Search over strain along [001] under uniaxial stress for the volume per atom of AlGaB2N4 (Amm2)

Target: volume per atom of 8.28 Å³ for AlGaB2N4 (Amm2), within 0.01 Å³. Setting to vary: strain along [001] under uniaxial stress. Calculations with PBEsol in VASP 6.6.1. We can compute at -2, -1, 0, +1 and +2 % and at no other settings.

First calculation at 0 % gives 8.21 Å³. The result is too low. From physics, stretching a crystal usually gives it more volume. So the search goes to +1 %. It gives 8.24 Å³. By a straight line through the last two points, the target lies at about +2.3 %. The run at +2 %, the closest setting available, gives 8.28 Å³. This meets the target of 8.28 Å³. Done after three runs.